**Picking one of the crystals of three elements by its Young's modulus**

Which of 10 crystals of three elements has a Young's modulus of 75.5 GPa, within 7.0 GPa? To find out, we calculate the Young's modulus for one candidate after another with CHGNet 0.3.0 in the chgnet package.

We start from the volume per atom of each candidate, which earlier calculations provide, as shown in the following table.

```
candidate,structure,volume per atom (Å³)
Sr3BiAs,Pm-3m,39.56
Y2Si2O7,C2/m,13.43
Fe3AsO7,R3m,12.77
WSiO4,P-42_1m,10.10
SrCdO2,P4/mmm,16.19
Si3GeC4,P-43m,10.85
GaAlP2,P-4m2,20.90
BaCd2P2,P-3m1,26.36
W3MoO12,Cm,14.51
WMoO6,P4/mmm,14.32
```

Since earlier results for crystals of three elements show that those with a larger volume per atom mostly have a lower Young's modulus, we let the volume per atom guide which candidate comes next.

For Y2Si2O7, the first candidate, the calculation yields 134.8 GPa. That is too high, so a crystal with a larger volume per atom is next: GaAlP2, whose volume per atom is 20.90 Å³. It gives 49.2 GPa. The linear estimate from the last two results is a volume per atom of about 18.60 Å³, so we take SrCdO2, whose volume per atom of 16.19 Å³ is nearest among those left. It gives 75.3 GPa. Since the result agrees with the target value, 75.5 GPa, within the tolerance, this is the crystal we wanted.